The aim is to find the pressure at which TaNbO4 (Pmn2_1) has a lattice parameter c of 4.8705 Å, to within 0.0100 Å. Each trial setting is calculated with r2SCAN using VASP 6.6.1. Runs are available at 0, 5, 10 and 20 GPa and at no other settings.

A first calculation at 0 GPa returns 4.9328 Å.

The value obtained so far is too high. Since pressure usually shortens the lattice parameters, the next run uses 10 GPa, which gives 4.8735 Å.

With this result inside the tolerance, we stop after two runs.